Among 9 crystals of space group C2/m, we look for a minimum direct gap of 4.632 eV, within 0.040 eV, and run LAK in VASP on one candidate at a time. The structures come from a prior relaxation with PBEsol.

The known mean atomic mass of all candidates appears in the table below.

```
candidate	mean atomic mass (u)
YGaInN3	52.58
Zn2SbAsO7	39.95
CdPb5Te6	159.50
In4GeO8	50.76
Ge2OF5	32.03
K2BaSnO4	49.78
Cs4NiPdAs4	99.64
Zn4SiSnO8	38.31
Sc3InN4	38.21
```

Earlier results for crystals of space group C2/m show that those with a higher mean atomic mass mostly have a smaller minimum direct gap. This guides the choice of candidates.

The first candidate is YGaInN3, and its minimum direct gap comes out as 1.614 eV. The value falls short, so we move to Ge2OF5, with a lower mean atomic mass of 32.03 u. It returns 4.617 eV. With this result the search finds its crystal and stops after two runs.